Selecting from films that contain titanium by work function

The question is which of 12 films that contain titanium reaches a work function of 4.06 eV, with a tolerance of 0.05 eV. Candidates are calculated individually with PBE in GPAW.

Earlier calculations give the mean nearest-neighbour distance for every candidate, as shown in the following table.

| candidate | crystal structure | film | mean nearest-neighbour distance (Å) |
|---|---|---|---|
| TiAlAs(010) | Fdd2 | 6.7 Å | 2.62 |
| TiNbGe2(010) | Cmmm | 7.2 Å | 2.64 |
| TiTaB2(10-10) | R-3m | 3.7 Å | 2.01 |
| Ti2N(110) | I4_1/amd | 5.9 Å | 1.99 |
| TiPdSi2(010) | P2_1/m | 7.1 Å | 2.44 |
| TiCu(11-20) | WC type | 8.1 Å | 2.49 |
| TiW5(010) | Cmmm | 20.2 Å | 2.71 |
| ZrTiC2(110) | P4/mmm | 4.5 Å | 2.14 |
| Ti2TaC3(010) | Immm | 6.6 Å | 2.14 |
| TiNbC(11-20) | P3m1 | 7.7 Å | 2.08 |
| Ti2AlAs(100) | Imm2 | 3.4 Å | 2.58 |
| TiTa4WC6(010) | C2/m | 14.1 Å | 2.16 |

To steer the search, the trend from earlier results for films that contain titanium is used. Where the mean nearest-neighbour distance is larger, the work function is mostly larger as well.

Starting with TiW5(010), the result is 4.86 eV. Above target. Next is TiPdSi2(010), chosen for its smaller mean nearest-neighbour distance (2.44 Å), with the result 4.52 eV. Fitting a straight line to the last two points gives a target mean nearest-neighbour distance near 2.07 Å. TiNbC(11-20), with 2.08 Å, is the nearest candidate left and gives 3.28 eV. To bring the value up, TiTa4WC6(010) is calculated next, with a larger mean nearest-neighbour distance of 2.16 Å. It yields 4.04 eV. With this result the target of 4.06 eV is met, and the search stops after four runs.